This section looks for the biaxial strain in the (001) plane that brings the mean nearest-neighbour distance of ZrHfN (Pm) to 2.2327 Å within 0.0010 Å. Each run is an r2SCAN calculation in VASP 6.6.1. Runs can only be done at the following settings: -1.5, -0.75, 0, +0.75 and +1.5 %.

We start at 0 % and get 2.2367 Å.

We know that stretching a crystal usually moves its atoms apart. With the current value too high, that points towards −1.5 %, and the run there gives 2.2267 Å.

The linear estimate from the last two runs is about −0.60 %. At −0.75 %, the nearest available setting, we get 2.2326 Å.

That is close enough to 2.2327 Å, and the search ends after three runs.

Below is the full list of runs, kept in the order in which they were made.

| strain (%) | mean nearest-neighbour distance (Å) |
|---|---|
| 0 | 2.2367 |
| −1.5 | 2.2267 |
| −0.75 | 2.2326 |